For NiIrGe2 (Pmn2_1), we want the biaxial strain in the (001) plane at which its volume per atom equals 14.39 Å³ within 0.01 Å³. Runs with PET-OMAD-S in UPET settle this. Calculations were possible only at 0, +1, +2 and +3 %.

The search begins at +1 %, with a result of 14.48 Å³.

The value so far is too high. Since stretching a crystal usually gives it more volume, the next setting should lie on the side that corrects this, so we try 0 %, which gives 14.39 Å³. Since the result now agrees with the target within the tolerance, no further runs are needed.